The question addressed here was at which share of Cu replaced by Ag the lattice parameter a of CuI (zinc blende) would equal 6.429 Å to within 0.030 Å. It was answered with PBEsol calculations in VASP 6.6.1. The grid of settings comprised 0, 25, 75 and 100 % only.

Starting at 0 %, we obtained 5.943 Å. A value that was too low came from the first run, which used an extreme setting. The remaining settings all lay on one side, so 25 % was taken next, with a result of 6.068 Å. A straight line through the last two runs reached the target at about 97 %. The nearest available setting was 100 %, which gave 6.448 Å. The value was within the tolerance, and the search was complete after three runs.

All runs described above are listed in the table below in the order in which they were performed.

```
share replaced (%),a (Å)
0,5.943
25,6.068
100,6.448
```